The aim is to find the biaxial strain in the (0001) plane that brings the in-plane stress of LaYAl2O6 (R32) to −7.67 GPa, within a tolerance of 0.70 GPa. The calculations are carried out with PBEsol in VASP 6.6.1. The accessible settings are limited to -1.6, -0.8, +0.8 and +1.6 %, and the answer is therefore confined to these values.

Starting at +1.6 %, the calculation yielded 7.08 GPa. The present result is too high, and because more stretching needs more tensile stress, the appropriate side of the range is clear. The next run, at +0.8 %, returned 3.64 GPa. The last two results, joined by a straight line, indicate roughly −1.83 %. At −1.6 %, the closest setting, the result was −7.91 GPa. The target is thus met within the tolerance, and the search concludes.